Find one of 12 crystals that contain gallium whose band gap is 1.136 eV, within 0.080 eV. You compute the candidates one after another using r2SCAN in VASP.

Earlier calculations give the formation energy for every candidate. We collect these values in the following table.

\begin{tabular}{lrr}
\hline
candidate & structure & formation energy (eV/atom) \\
\hline
AlGaInSbAs2 & C2 & -0.37 \\
AlGa3In2Sb6 & P3m1 & -0.20 \\
Ga2HgAs2 & Cmmm & 0.12 \\
ScAlGa2N4 & Cmmm & -0.99 \\
Al2Ga2InN5 & Cm & -0.93 \\
KGaSiO4 & P6\_3 & -2.58 \\
LiGa2Pd & Pm-3m & -0.47 \\
Al5Ga2InAs2P6 & P1 & -0.60 \\
Sc2Al2Ga2InN7 & Imm2 & -0.97 \\
Sc2AlGa3N6 & P2/m & -1.01 \\
Al2Ga2Sb3P & Amm2 & -0.28 \\
Ga3In3As5P & Pmm2 & -0.40 \\
\hline
\end{tabular}

Past results for crystals that contain gallium guide the search. In these crystals a higher formation energy mostly means a smaller band gap.

First you compute LiGa2Pd and get 0.000 eV.

Since the value falls short of the target, Sc2AlGa3N6 comes next, with a lower formation energy of −1.01 eV/atom. It gives 1.096 eV.

The value is close enough to 1.136 eV, so this crystal is the answer.